# The density of KNaH2S2 (Pm) and the share of S replaced by Se that delivers it

We set out to find which share of S replaced by Se gives KNaH2S2 (Pm) a density of 2.56 g/cm³, within 0.05 g/cm³, by calculating with PET-OMat-S+D3(BJ) in UPET. Only certain settings are open to the calculations here, namely 0, 25, 75 and 100 %.

We begin at 0 %, which yields 1.82 g/cm³. The search began at an extreme setting, and the result came out too low. That leaves settings on one side only. Trying 25 % next gives 2.10 g/cm³. On a straight line through the last two points, the target falls at about 66 %. The closest setting we can use is 75 %, and it yields 2.57 g/cm³. That is within the tolerance, so the search stops here.

For reference, all the runs are gathered in the table that follows, in the order they were made.

| share replaced (%) | density (g/cm³) |
|---|---|
| 0 | 1.82 |
| 25 | 2.10 |
| 75 | 2.57 |